To find the share of Ge replaced by Si that brings the volume per atom of MgGeN2 (Pna2_1) to 11.481 Å³ within 0.050 Å³, runs with LDA in VASP are made at several settings. Runs could be performed at 0, 25, 50, 75 and 100 % and at no other settings.

To begin with, a run at 100 % gives 10.441 Å³.
With the first run placed at the extreme end of the range and its result too low, the search could only move in one direction. 50 % was therefore tried next, giving 10.960 Å³.
Further along, at 25 %, the value becomes 11.228 Å³, the previous step having been too short.
The last two runs, joined by a straight line, point to about 1 %. The closest available setting, 0 %, gives 11.503 Å³.
Since this is within the tolerance of the target value, the search was complete after four runs.